Which of 11 crystals of space group P3m1 has an elastic constant C11 of 52.5 GPa, within 4.0 GPa? We calculated the elastic constant C11 with PBE+D3(BJ) in VASP, one candidate at a time. The table below lists the volume per atom of each candidate from earlier calculations.

<table>
<tr><th>candidate</th><th>volume per atom (Å³)</th></tr>
<tr><td>Re2SeS3</td><td>17.4</td></tr>
<tr><td>LaAlTe3</td><td>34.7</td></tr>
<tr><td>Hf3SeS5</td><td>22.0</td></tr>
<tr><td>ZrPI</td><td>26.3</td></tr>
<tr><td>Ga3InSe3S</td><td>24.8</td></tr>
<tr><td>CuAsPCl</td><td>18.2</td></tr>
<tr><td>Cd2BrCl3</td><td>25.9</td></tr>
<tr><td>Ga2TeSe</td><td>27.1</td></tr>
<tr><td>Mg2IBr3</td><td>28.1</td></tr>
<tr><td>ReMoTe2S2</td><td>20.0</td></tr>
<tr><td>Zn2BrN</td><td>17.7</td></tr>
</table>

For crystals of space group P3m1, earlier results show that the elastic constant C11 is mostly lower where the volume per atom is larger. The search made use of this. We began with CuAsPCl, which gives 99.2 GPa. The result exceeds the target. Ga3InSe3S, with its larger volume per atom of 24.8 Å³, gives 86.5 GPa. The value is too high. The next candidate, Mg2IBr3, has a larger volume per atom of 28.1 Å³ and gives 58.5 GPa. To lower the result, we chose LaAlTe3, whose volume per atom is larger (34.7 Å³). This gives 52.8 GPa. The target is met by LaAlTe3, at 52.8 GPa.